At what biaxial strain in the (0001) plane is the mean nearest-neighbour distance of NbW3SeS7 (P3m1) equal to 2.4426 Å, within 0.0010 Å? We answer with PBE+D3(BJ) runs in VASP. The search is restricted to -1, 0, +1 and +2 %, since no other settings can be run.

Start at 0 %: the result is 2.4319 Å. So far the result is too low, and stretching a crystal usually moves its atoms apart. This points to +1 %, which gives 2.4386 Å. A straight line through the last two runs reaches the target at about +1.6 %. The nearest available setting is +2 %, which gives 2.4457 Å. Neither +1 % nor +2 % is within the tolerance, although 2.4426 Å lies between their results. Of the two, +2 % is closer, with 2.4457 Å. Straight-line interpolation puts the target at about +1.6 %.

The following table summarizes every run described above, in order.

```
strain (%)  mean nearest-neighbour distance (Å)
0                                        2.4319
1                                        2.4386
2                                        2.4457
```